**The maximum zone-centre phonon frequency without LO shift of crystals that contain gallium and the choice of one crystal to match a target**

Out of 11 crystals that contain gallium, the aim was to find one with a maximum zone-centre phonon frequency without LO shift of 385.8 cm⁻¹, allowing 20.0 cm⁻¹. Candidates were calculated one after another with PET-OMAD-S in UPET. From earlier calculations, the mean nearest-neighbour distance was available for all candidates, as shown here.

<table>
<tr><th>candidate</th><th>structure</th><th>mean nearest-neighbour distance (Å)</th></tr>
<tr><td>GaIn3As2P2</td><td>Pmm2</td><td>2.4915</td></tr>
<tr><td>GaN</td><td>P4_2/mnm</td><td>1.9173</td></tr>
<tr><td>ScTaGa2</td><td>Pmm2</td><td>2.7920</td></tr>
<tr><td>LiGa2Ru</td><td>Heusler</td><td>2.5901</td></tr>
<tr><td>ScAl2Ga3N6</td><td>Cm</td><td>1.9237</td></tr>
<tr><td>Ti4Al3Ga</td><td>Cmmm</td><td>2.7818</td></tr>
<tr><td>Ga4SbP2N</td><td>P-4m2</td><td>2.2687</td></tr>
<tr><td>AlGa3PN3</td><td>P3m1</td><td>1.9767</td></tr>
<tr><td>Hf3Ga2Cu4</td><td>P-62m</td><td>2.5143</td></tr>
<tr><td>Y2GaInAs4</td><td>P4/mmm</td><td>2.8210</td></tr>
<tr><td>GaIn2Sb3</td><td>Imm2</td><td>2.7081</td></tr>
</table>

Earlier data on crystals that contain gallium showed a larger mean nearest-neighbour distance mostly paired with a lower maximum zone-centre phonon frequency without LO shift. The next candidate was chosen with this in mind.

The first candidate was ScTaGa2, whose maximum zone-centre phonon frequency without LO shift came out as 264.9 cm⁻¹.

Since the value was below the target, the search moved to a smaller mean nearest-neighbour distance with LiGa2Ru, at 2.5901 Å, which gave 395.6 cm⁻¹.

The value was close enough to 385.8 cm⁻¹, and the search stopped with this crystal.